### Screening crystals that contain copper by Debye temperature

Here the search runs over crystals, not settings: 13 crystals that contain copper, each calculated in turn with SevenNet-0 in SevenNet 0.13.0, until one has a Debye temperature of 161.96 K within 10.00 K.

This table lists the known mean atomic mass of each candidate.

```json
[
  {"candidate": "Mn3Al6NiCu2", "structure": "P2/m", "mean atomic mass (u)": 42.71},
  {"candidate": "ZnCuSe2", "structure": "R3m", "mean atomic mass (u)": 71.72},
  {"candidate": "InNiCuAg", "structure": "Pmmm", "mean atomic mass (u)": 86.23},
  {"candidate": "CuPb3Te2Se2", "structure": "Pm", "mean atomic mass (u)": 137.29},
  {"candidate": "AlCuO2", "structure": "R-3m", "mean atomic mass (u)": 30.63},
  {"candidate": "InNi2CuBi", "structure": "P3m1", "mean atomic mass (u)": 100.95},
  {"candidate": "Cu2Ge", "structure": "antifluorite", "mean atomic mass (u)": 66.57},
  {"candidate": "MnCu4HgGe2Te8", "structure": "Amm2", "mean atomic mass (u)": 104.74},
  {"candidate": "Ga2CuAgSe4", "structure": "I-4", "mean atomic mass (u)": 78.34},
  {"candidate": "NiCu2Ag", "structure": "P2", "mean atomic mass (u)": 73.41},
  {"candidate": "TaCuW2", "structure": "P4mm", "mean atomic mass (u)": 153.04},
  {"candidate": "CdCu3S4", "structure": "P3m1", "mean atomic mass (u)": 53.91},
  {"candidate": "AlCuIr", "structure": "P3m1", "mean atomic mass (u)": 94.25}
]
```

Earlier results show a rule for crystals that contain copper: if the mean atomic mass is higher, the Debye temperature is mostly lower. The choice follows this rule.

We start with NiCu2Ag. Its Debye temperature comes out as 265.83 K.

The result is above the target, so we move to a higher mean atomic mass. The crystal MnCu4HgGe2Te8, at 104.74 u, gives 150.90 K.

The last two results give a linear estimate of about 101.73 u for the mean atomic mass. Of the remaining crystals, InNi2CuBi, at 100.95 u, is nearest, and it gives 165.86 K.

So this is the crystal we wanted, found after three runs.